Of 10 crystals that contain rubidium, one is sought whose minimum direct gap comes to 8.637 eV, within 0.200 eV. Each candidate is calculated in turn with TASK in GPAW 26.7.0. All structures come from an earlier relaxation with r2SCAN. The mean atomic mass of each candidate is already known:

| candidate | mean atomic mass (u) |
|---|---|
| Rb2SnF6 (Fm-3m) | 45 |
| RbCaF3 (cubic perovskite) | 37 |
| Rb2Te (antifluorite) | 100 |
| RbCl (rock salt) | 60 |
| Rb3TeF (Pm-3m) | 81 |
| Rb2KInF6 (Fm-3m) | 44 |
| RbK2BiI6 (Fm-3m) | 113 |
| Rb2Mg2SbP (P4mm) | 62 |
| RbK2BiBr6 (Fm-3m) | 85 |
| RbMgSb (P4/nmm) | 77 |

Among crystals that contain rubidium, a higher mean atomic mass has mostly gone with a smaller minimum direct gap in earlier results, and the search uses this as a guide.

The first candidate is RbK2BiI6, with a minimum direct gap of 3.951 eV.

The result is too low. A crystal with a lower mean atomic mass follows, RbMgSb at 77 u, and gives 2.742 eV.

The rule of thumb fails for RbMgSb, whose result moved away from the target. The mean atomic mass does not settle the matter alone. Since the value lies below the target, RbCaF3 is chosen next for its lower mean atomic mass of 37 u. It yields 10.481 eV.

A straight line through the last two results puts the target at a mean atomic mass of about 47 u. Of the crystals left, Rb2SnF6 comes nearest (45 u) and gives 8.165 eV.

Drawing a straight line through the last two results gives a mean atomic mass of about 43 u. Rb2KInF6, with 44 u, lies nearest and yields 8.580 eV.

This crystal meets the target of 8.637 eV within the tolerance and is the one that was looked for.